Among 10 crystals of two elements, one with a maximum zone-centre phonon frequency without LO shift of 196 cm⁻¹ to within 20 cm⁻¹ is sought. Each candidate in turn is calculated with CHGNet 0.3.0 in the chgnet package. Previous calculations provide the mean nearest-neighbour distance for all candidates.

```
candidate             mean nearest-neighbour distance (Å)
MgS (P6_3mc)                                       2.4642
Mg2Pd (antifluorite)                               2.7484
FeNi (P4/mmm)                                      2.4859
LaIn3 (Cu3Au type)                                 3.3899
CdS (P6_3mc)                                       2.5715
SrB6 (Pm-3m)                                       1.8931
ZrO2 (P4_2/nmc)                                    2.0986
MoP (WC type)                                      2.4645
MnGa (P4/mmm)                                      2.6344
ThRu2 (cubic Laves)                                2.8667
```

Among crystals of two elements, a larger mean nearest-neighbour distance has mostly gone together with a lower maximum zone-centre phonon frequency without LO shift in earlier results, and the choice of candidates follows this trend.

First, CdS is calculated. Its maximum zone-centre phonon frequency without LO shift comes out as 238 cm⁻¹. The value exceeds the target, so the search moves to a larger mean nearest-neighbour distance, taking MnGa (2.6344 Å). Its result is 185 cm⁻¹. The value matches 196 cm⁻¹ within the tolerance, so this is the crystal sought.